# On the pressure needed for a given volume per atom in AlBN2 (Pmm2)

To find the pressure that brings the volume per atom of AlBN2 (Pmm2) to 11.359 Å³ within 0.060 Å³, runs with rev-vdW-DF2 in Quantum ESPRESSO are made at several settings. Runs could be performed at 0, 1, 2 and 4 GPa and at no other settings.

The first run, at 0 GPa, gives 11.775 Å³. Here the value was too high, and pressure lowers the volume per atom. The next setting chosen on that basis was 2 GPa, giving 11.106 Å³. The last two runs, joined by a straight line, point to about 1.2 GPa. The closest available setting, 1 GPa, gives 11.395 Å³. Since this is within the tolerance of the target value, the search was complete after three runs.